Our goal: tune the biaxial strain in its plane until the minimum direct gap of PbPS3 (single layer) comes to 2.002 eV, to within 0.020 eV. Each run is a PBE calculation done in GPAW 26.7.0. Keep in mind that runs are possible only at 0, +1, +2 and +4 %, and at no other setting.

At +2 %, our first calculation comes out at 1.893 eV. That falls short of the target. Since one run can't show the direction, we also try +4 %, which gives 1.634 eV. A straight line through the last two runs reaches the target at about +1.2 %. The nearest setting we can use is +1 %, and it gives 2.003 eV. That falls within the tolerance, so we are done.

Here are all the runs described above, in the order they were made.

| strain (%) | minimum direct gap (eV) |
|---|---|
| 2 | 1.893 |
| 4 | 1.634 |
| 1 | 2.003 |